The task is to find the strain along [001] under uniaxial stress at which the density of Sr2NbRuO6 (P4/mmm) reaches 5.92 g/cm³, within 0.01 g/cm³, using SevenNet-0 calculations in SevenNet. Runs are possible at -2, -1, 0, +1 and +2 % only, so the answer has to be one of these settings.

At 0 %, the first run yields 5.86 g/cm³.

The value so far is too low. Since stretching a crystal usually lowers its density, the next setting is -2 %, which gives 5.91 g/cm³.

Here the target of 5.92 g/cm³ is met within the tolerance, after two runs in total.